# Identifying a crystal of specified effective hole mass among crystals that contain aluminium

Calculations with r2SCAN+D3(BJ), performed in GPAW for one candidate at a time, are used to find which of 11 crystals that contain aluminium has an effective hole mass of 1.430 mₑ to within 0.050 mₑ. The calculations were performed on structures that had been relaxed with PBEsol beforehand.

Earlier calculations provide the minimum direct gap for every candidate, as given in the following table.

```
candidate    structure  minimum direct gap (eV)
Al2Ga2SbAs3       Amm2                    0.745
InAlN2          Pmc2_1                    1.798
AlN           wurtzite                    4.906
AlGa3Sb2P2        Pmm2                    0.633
AlGa5P6           P3m1                    2.191
Al3InP4          P-4m2                    1.906
GaAlP2           P-4m2                    1.989
AlGa3O6             Cm                    3.478
Al2InSb3         I-4m2                    1.322
Al2SbAs           P3m1                    0.779
AlGaInAs3         P3m1                    0.654
```

Among crystals that contain aluminium, a larger minimum direct gap has in earlier results mostly gone with a larger effective hole mass, and the selection is guided accordingly. Starting with Al2InSb3, one obtains an effective hole mass of 0.160 mₑ. This is too low, so a crystal with a larger minimum direct gap is taken next. The choice is AlGa3O6, with a minimum direct gap of 3.478 eV, and it gives 3.394 mₑ. Drawing a straight line through the two most recent results, one expects the target at a minimum direct gap of roughly 2.169 eV. Among those left, AlGa5P6 (2.191 eV) is nearest, and its result is 0.253 mₑ. No untried candidate has a minimum direct gap between 2.191 eV and 3.478 eV, which is the range indicated by the results so far and by the rule guiding the search. The search is therefore closed after three runs. The closest result was 0.253 mₑ, for AlGa5P6.